Calculations with GPAW at the PBE level were used to find the share of Ta replaced by Ti for which the volume per atom of Ta (bcc) lies within 0.06 Å³ of 18.31 Å³. I could run the calculations only at the following settings: 0, 25, 50, 75 and 100 %.

A first run at 25 % resulted in 17.99 Å³. As the result was below the target and its direction of change was not yet known, I tried 75 % next and obtained 17.42 Å³. The change went the wrong way. A run at 0 %, in the opposite direction, gave 18.31 Å³. Since this value lies within the tolerance, no further runs were needed, and the search took three runs in total.